## Finding the strain along [110] under uniaxial stress that gives SnO2 (rutile) a target minimum direct gap

The task is to find the strain along [110] under uniaxial stress that gives SnO2 (rutile) a minimum direct gap of 1.817 eV, to within 0.007 eV. The runs use r2SCAN in the unnamed code. Calculations are available only at the following settings: -0.8, 0, +0.8 and +1.6 %.

We start at 0 % and obtain 1.768 eV.

The result falls short of the target. A second run at +0.8 %, needed to find the direction, yields 1.722 eV.

A straight line through the last two runs reaches the target at about −0.85 %. The nearest available setting is −0.8 %, which gives 1.814 eV.

The result is close enough to the target of 1.817 eV, and the search stops here.